The question is which pressure brings the minimum direct gap of Si3GeO8 (P3) to 5.52 eV, within 0.01 eV. Calculations with r2SCAN+D3(BJ) in VASP answer it. The set of possible settings is limited to 0, 1.5, 3 and 6 GPa.

Run one is at 0 GPa. It gives 5.46 eV.
The first setting lay at the edge of the range. The resulting value was too low. The search could only continue in one direction. It continued with 3 GPa. The value there is 5.58 eV.
Fitting a straight line to the last two points puts the target at about 1.5 GPa. The run at 1.5 GPa, the nearest option, gives 5.53 eV.
This is within the tolerance. The search ends.